Using VASP 6.6.1 at the PBE+D3(BJ) level, we search for the biaxial strain in the (0001) plane that brings the in-plane stress of BiTe (P-3m1) to 0.53 GPa within 0.10 GPa. We considered exclusively the values -1.6, -0.8, +0.8 and +1.6 %.

We start at +1.6 % and obtain 1.00 GPa.

Because more stretching needs more tensile stress, a result that is too high points to +0.8 % as the next setting. This run gives 0.52 GPa. This lies within the tolerance of the target, so the search ends after two runs.